Finding the biaxial strain in its plane that gives MoTe2 (single layer) a wanted mean nearest-neighbour distance

At which biaxial strain in its plane does the mean nearest-neighbour distance of MoTe2 (single layer) reach 2.7574 Å, within 0.0020 Å? This is answered with PBE calculations in GPAW 26.7.0. The calculations are limited to 0, +1.5, +3 and +6 %, and no other settings are possible.

Run 1 is at 0 %. It gives 2.7409 Å.

The value so far is too low. Since stretching a crystal usually moves its atoms apart, the next setting should lie on the side that corrects this, so the next run uses +3 %. It gives 2.7565 Å.

With this, the target 2.7574 Å is met within the tolerance. The search is complete.